Sought: a crystal, out of 12 crystals of three elements, whose density is within 0.20 g/cm³ of 13.07 g/cm³. Method: PET-OMat-S. Program: UPET 0.3.1. One candidate per run. Known mean atomic mass of the candidates:

| candidate | structure | mean atomic mass (u) |
|---|---|---|
| RuMoSi2 | Pmm2 | 63.30 |
| ZrCrO3 | Pnma | 38.24 |
| Co4SiGe7 | C2 | 64.35 |
| NbWO5 | I4mm | 50.96 |
| Mn3Rh3Sn2 | P4mm | 88.87 |
| Co5Ni2Pt3 | P3m1 | 99.73 |
| MoSiC2 | P6_3mc | 37.01 |
| Zr2InC | P6_3/mmc | 77.32 |
| NbPdGe | P4/nmm | 90.65 |
| TiNi2Ag | Heusler | 68.28 |
| Al2InSb3 | P3m1 | 89.01 |
| TiTaN2 | P-3m1 | 64.21 |

Among crystals of three elements, a higher mean atomic mass mostly goes with a higher density, according to earlier results. The choice of the next candidate follows this trend.

1. The first candidate is Co4SiGe7. Its density comes out as 7.43 g/cm³.
2. The value is below the target. The next candidate, Co5Ni2Pt3, has a higher mean atomic mass (99.73 u) and gives 13.10 g/cm³.

This meets the target within the tolerance, and the search among the crystals ends here.